Our task is to find, among 8 crystals that contain indium, a crystal whose Fermi velocity is 12.4 ×10⁵ m/s, within 0.2 ×10⁵ m/s. We use revPBE in Elk and calculate one candidate after another. Before these calculations, the crystal structures had been relaxed with a different method, PBEsol. For every candidate, the mean atomic mass is known in advance:

| candidate | structure | mean atomic mass (u) |
|---|---|---|
| InGe | NiAs type | 94 |
| InBi | Immm | 162 |
| InAgSe2 | R-3m | 95 |
| InSb | Immm | 118 |
| InAg | R-3m | 111 |
| InAs | rock salt | 95 |
| InTe | rock salt | 121 |
| InP | rock salt | 73 |

Earlier results for crystals that contain indium show that those with a higher mean atomic mass mostly have a higher Fermi velocity. We use this to guide our choice.

For InGe, the first one we try, the Fermi velocity is 9.9 ×10⁵ m/s.

Since the result is too low, the next candidate should have a higher mean atomic mass. We take InSb (118 u) and get 12.4 ×10⁵ m/s.

This crystal meets the target of 12.4 ×10⁵ m/s, so no more candidates need to be checked. In total the search took two runs.